Target formation energy: candidates among crystals that contain strontium

The task is to find a formation energy of -2.041 eV/atom, within 0.080 eV/atom, among 13 crystals that contain strontium. Candidates are calculated one at a time using LDA in GPAW.

The table lists the mean nearest-neighbour distance for each candidate, taken from earlier calculations.

```
candidate           structure  mean nearest-neighbour distance (Å)
Sr2TiMnO6               Fm-3m                                2.035
RbSrAu10               P6/mmm                                2.862
SrTiO3                   P4mm                                2.084
SrCuO2                 P4/mmm                                2.085
SrVSeO2                P4/mmm                                2.208
SrSiO3       cubic perovskite                                1.966
SrLaTiAlO6              F-43m                                2.044
BaSr2Sn3O6                 C2                                2.163
Sr2TiNbO6              P4/mmm                                2.104
Sr2FeCoO6               Fm-3m                                2.020
Sr2SiGeO6              P4/mmm                                1.978
Ba5SrSnPbO2            P4/mmm                                2.841
Sr6SnPbO2              P4/mmm                                2.729
```

For crystals that contain strontium, earlier results link a larger mean nearest-neighbour distance to a higher formation energy in most cases. Candidates are picked with this in mind.

The calculation for Sr2SiGeO6, the first candidate, yields a formation energy of -2.893 eV/atom.

Since the value is below the target, we turn to BaSr2Sn3O6, with a larger mean nearest-neighbour distance of 2.163 Å. It returns -2.278 eV/atom.

The straight line through the last two results reaches the target at a mean nearest-neighbour distance of about 2.234 Å. Next is SrVSeO2, whose mean nearest-neighbour distance of 2.208 Å is nearest, and the result is -2.087 eV/atom.

This crystal falls within the tolerance and is therefore the match. The search took three runs.